We want to find the strain along [110] under uniaxial stress at which Al2NiO4 (spinel) has a transverse strain of 0.55 %, to within 0.06 %, using PBEsol in VASP 6.6.1. The settings open to us are -1.5, -0.75, +0.75 and +1.5 %, and no runs are possible in between.

The search begins at -0.75 %, where the value is 0.28 %. Our current value is too low. Physics points the way here: a crystal that is stretched in one direction usually shrinks across it. Following that, we moved to -1.5 % and obtained 0.52 %. This lies within the tolerance of the target, so the search ends here, after two runs.